For InAg3O2 (Cmme), the pressure was varied to bring the lattice parameter b to 8.374 Å, within 0.001 Å. Each run was an r2SCAN calculation in the unnamed code. Because runs were possible at 0, 2, 4, 6 and 8 GPa only, the search was restricted to this set of settings.

I started at 0 GPa, which gave 8.019 Å. Since the first run had been at the end of the available settings and its value was too low, the remaining candidates all lay on one side. Running 2 GPa next gave 8.225 Å. A linear estimate based on the last two runs gave about 3.4 GPa. The run at the nearest available setting, 4 GPa, gave 8.335 Å. The change went the right way but fell short of the target, so I went further, to 6 GPa. It gave 8.372 Å. The last step had gone in the right direction but not far enough, so the next run was at 8 GPa, further on. This gave 8.375 Å. As this was close enough to 8.374 Å, the search was finished. By interpolating between the runs, I estimated that exactly 8.374 Å would be reached at about 7.33 GPa.